At which biaxial strain in the (001) plane does the minimum direct gap of MgF2 (rutile) reach 6.886 eV, within 0.007 eV? We answer this with calculations using PBEsol in Elk 10.4.9. Only the settings -1, -0.5, 0, +0.5 and +1 % can be used for the runs, so we have to pick from this list.

Our first run is at 0 %. It gives 6.920 eV. Since the value is too high and we do not yet know which way to go, we add a run at -1 %, which gives 6.989 eV. The linear estimate from the last two runs is about +0.49 %. The closest setting we can use is +0.5 %, which gives 6.886 eV. We have hit the target of 6.886 eV closely enough, so no more runs are needed. In total the search took three runs.